The mean nearest-neighbour distance of SiC7 (P-43m) should reach 1.640 Å within 0.001 Å. The biaxial strain in the (001) plane is varied to find the point. Method: GFN1-xTB, program: tblite. The available settings are 0, +0.8, +1.6 and +2.4 %. No others can be run.

First setting 0 %. The value comes out as 1.636 Å. The result is too low. From physics, stretching a crystal usually moves its atoms apart. That points to +0.8 % as the next setting. +0.8 % gives 1.640 Å. This lies within the tolerance. The search ends.